We seek the biaxial strain in the (001) plane at which the density of CdS (zinc blende) equals 4.823 g/cm³ to within 0.004 g/cm³. The calculations use PET-OMAD-S as implemented in UPET. Runs are limited to -1.2, 0, +1.2 and +2.4 %, and no intermediate settings are available.

Starting at -1.2 %, we obtain 4.881 g/cm³. So far the value is too high. It is known that stretching a crystal usually lowers its density. The search therefore moves to 0 %, which gives 4.848 g/cm³. Drawing a straight line through the two most recent points gives about +0.9 % for the target. The closest setting we can use is +1.2 %, and it yields 4.822 g/cm³. This agrees with the target of 4.823 g/cm³ within the tolerance, and the search ends after three runs.